Among 12 crystals that contain magnesium, the task is to find one with a formation energy of −2.00 eV/atom, within 0.10 eV/atom. Candidates were run with PBE in GPAW 26.7.0, one by one. The mean atomic mass of every candidate is already known and is listed below.

\begin{tabular}{lrr}
\hline
candidate & structure & mean atomic mass (u) \\
\hline
CaMgSn2 & P4/mmm & 75.45 \\
MgZn2SiO5 & P4/nmm & 29.24 \\
MgTi2O5 & Pmmn & 25.00 \\
Mg6ZnCdSe8 & C2/m & 59.71 \\
CaMgF4 & Cmmm & 23.40 \\
MgZrB2O6 & R-3 & 23.31 \\
YMg2VO6 & Cc & 28.45 \\
Mg3In3Ge2 & Pm & 70.33 \\
MgZnSe2 & R-3m & 61.91 \\
Mg2NbAlS6 & R3 & 36.09 \\
Mg5ZnSe5S & Pm & 51.15 \\
MgAs2H4O8 & P-1 & 20.41 \\
\hline
\end{tabular}

The choice is guided by earlier results for crystals that contain magnesium. In these, crystals with a higher mean atomic mass mostly also have a higher formation energy. The search begins with CaMgSn2, which gives −0.40 eV/atom. That is too high, so a crystal with a lower mean atomic mass comes next: Mg5ZnSe5S, with a mean atomic mass of 51.15 u. It gives −1.17 eV/atom. The last two results, joined by a straight line, suggest a mean atomic mass of about 24.96 u. The nearest candidate still available is MgTi2O5 at 25.00 u. It gives −2.84 eV/atom. A straight line through the last two results puts the target at a mean atomic mass of about 38.15 u. Of the crystals left, Mg2NbAlS6 comes nearest (36.09 u), and it gives −1.10 eV/atom. A straight-line estimate through the last two results lands at a mean atomic mass of about 30.35 u. Since MgZn2SiO5, at 29.24 u, is closest among the rest, it was run next and gave −2.06 eV/atom. That matches the target of −2.00 eV/atom, and the search ends with this crystal.